I ask at which biaxial strain in the (001) plane the band gap of Ga2TeSe (Ima2) reaches 0.521 eV, within 0.009 eV, and answer this with mBJ calculations in VASP 6.6.1. For the crystal structures, I relied on a prior relaxation performed with HSE06. Calculations were feasible at -1.5, 0, +1.5 and +3 % and at no other setting.

I start at 0 % and obtain 0.353 eV. Since the result is too low and one run does not indicate the direction, I add a run at +1.5 %, which gives 0.414 eV. From a linear estimate based on the last two runs, I expect the target near +4.1 %. I run the closest available setting, +3 %, and obtain 0.524 eV. This is close enough to 0.521 eV to meet the tolerance, and I stopped there.

The table below lists all runs described above, in the order in which I performed them.

| strain (%) | band gap (eV) |
|---|---|
| 0 | 0.353 |
| 1.5 | 0.414 |
| 3 | 0.524 |